Here the pressure is varied until the band gap of MnO2 (P4_2nm) lies within 0.006 eV of 1.178 eV. Every run uses r2SCAN and the unnamed program. We are restricted to the settings 0, 4, 8 and 12 GPa, since runs are possible at these and at no others.

At 12 GPa the calculation gives 1.259 eV. The opening run, at an extreme setting, gave too high a value. That leaves settings on a single side. Next is 4 GPa, with a result of 1.177 eV. This lies within the tolerance, so we are finished after two runs. Interpolated between the runs, the setting for exactly 1.178 eV comes out at about 4.10 GPa.